Candidates are calculated one after another until one has a Young's modulus of 80.6 GPa, within 1.0 GPa. The pool holds 13 crystals of space group Fmm2. The method is GFN1-xTB in tblite. The following table shows the mean nearest-neighbour distance for each candidate. The values come from earlier calculations.

| candidate | mean nearest-neighbour distance (Å) |
|---|---|
| Al2Ga2As3P | 2.41 |
| Si2Ge3Sn3 | 2.51 |
| Si3Ge | 2.43 |
| Si9Ge2Sn | 2.43 |
| Si2GeSn | 2.46 |
| Si4Ge3Sn | 2.45 |
| Al2Ga2AsP3 | 2.40 |
| Si2Ge4SnPb | 2.54 |
| Ge3Sn | 2.50 |
| Al2Ga5InSb2P6 | 2.45 |
| Ga3InAs2P2 | 2.45 |
| Si4GeSn3 | 2.48 |
| SiSn3 | 2.61 |

For crystals of space group Fmm2, the mean nearest-neighbour distance and the Young's modulus tend to move in opposite directions. A larger mean nearest-neighbour distance usually means a lower Young's modulus. The search uses this pattern.

Candidate one is Si2Ge4SnPb. The calculated value is 64.6 GPa. The target is higher. Hence Si4GeSn3 is tried, whose mean nearest-neighbour distance is smaller at 2.48 Å. Its value is 72.5 GPa. The last two results, joined by a straight line, suggest a mean nearest-neighbour distance of about 2.42 Å. Among those left, Al2Ga2As3P (2.41 Å) is closest, and it gives 81.1 GPa. This is the crystal sought. The search stops after three runs.